Starting from 8 crystals of space group R3m, candidates were calculated one by one with revPBE+D3(BJ) in VASP 6.6.1 to find one with a band gap of 0.5 eV, within 0.1 eV. All crystal structures came from an earlier relaxation with PBE.

Each candidate's mean atomic mass was known beforehand, as listed here.

| candidate | mean atomic mass (u) |
|---|---|
| Zn2SeS | 60.45 |
| Cd5Hg3SeS7 | 91.70 |
| Ge3Sn | 84.15 |
| AlInAs2 | 72.91 |
| GaAlAs2 | 61.64 |
| In2SbP | 95.59 |
| AlBAs2 | 46.91 |
| MgCdSeS | 61.94 |

In earlier results for crystals of space group R3m, those with a higher mean atomic mass mostly had a smaller band gap, and this trend guided the search.

1. First, GaAlAs2 was calculated, giving 0.7 eV.
2. The value exceeded the target, so the search moved to a higher mean atomic mass, taking AlInAs2 (72.91 u). It gave 0.5 eV.

This crystal met the target of 0.5 eV and was therefore the one sought.